Question: which of 11 crystals that contain tin has a shear modulus of 9 GPa, within 1 GPa? We calculate the shear modulus one candidate at a time, using MACE-MPA-0 in MACE. The table below shows the volume per atom for each candidate. These values come from earlier calculations.

```
candidate	volume per atom (Å³)
CoNiSn2 (Pnnm)	17.361
Sn5Te2Se3 (R-3m)	29.564
Ni2AuSn (Pm-3m)	14.859
Na2SnBi5 (I4/mmm)	30.091
Li2ZnSnS4 (Pmn2_1)	21.905
CuAuSnBi (P2/m)	22.866
VWSn2S8 (C2/m)	21.953
Ge2Sn5Pb3 (R3m)	35.182
Y2InSn5 (I4/mmm)	26.119
AuPdSnBi (P3m1)	23.482
CoPdSn4 (P4/mmm)	21.784
```

The choice is guided by earlier results for crystals that contain tin. They show that a larger volume per atom mostly comes with a lower shear modulus.

We start with CoPdSn4. The result is 28 GPa.

Too high. We move to a larger volume per atom and try Ge2Sn5Pb3 (35.182 Å³). The result is 9 GPa.

The result is close enough to the target. So this crystal is the one we wanted.